Selecting among crystals that contain gallium by formation energy

Among 8 crystals that contain gallium, one is to be found whose formation energy equals −0.575 eV/atom within a tolerance of 0.100 eV/atom. The candidates are calculated one after another, with SevenNet-l3i5 in SevenNet.

The table below lists the volume per atom of the candidates, taken from earlier calculations.

\begin{tabular}{lrr}
\hline
candidate & structure & volume per atom (Å³) \\
\hline
GaInTeSe & P2/m & 27.05 \\
AlGa3In2N6 & P3m1 & 12.96 \\
ScGaBN3 & P3m1 & 10.83 \\
GaSbTe3 & Immm & 30.31 \\
YScGaInN4 & R3m & 12.36 \\
Al2GaP3 & P3m1 & 20.77 \\
ScGaSi2O7 & C2 & 11.17 \\
Sc3Al4GaO12 & R3 & 9.90 \\
\hline
\end{tabular}

Earlier results for crystals that contain gallium show that those with a larger volume per atom mostly have a higher formation energy. This is used to guide the choice of the next candidate. The first candidate is ScGaSi2O7, and its formation energy is found to be −2.716 eV/atom. As the result is too low, GaInTeSe is taken next, its volume per atom of 27.05 Å³ being larger. The calculation gives −0.310 eV/atom. The value lies above the target. A candidate with a smaller volume per atom is therefore needed, and Al2GaP3, with 20.77 Å³, is calculated, giving −0.572 eV/atom. Since the target of −0.575 eV/atom is met within the tolerance, this crystal is taken as the answer.